The task was to set the thickness of a film with (0001) faces so that Ti (hcp) had a work function of 4.560 eV, within 0.002 eV. Calculations with PBEsol in GPAW answered it. The available settings were 4.6, 6.9, 9.2 and 11.5 Å. No others could be used.

The first run was at 9.2 Å. It gave 4.553 eV. This was too low. With one run only, the direction was unknown. A run at 6.9 Å gave 4.551 eV. The step led away from the target. On the other side, at 11.5 Å, we got 4.559 eV. That met the tolerance. The search was over after three runs.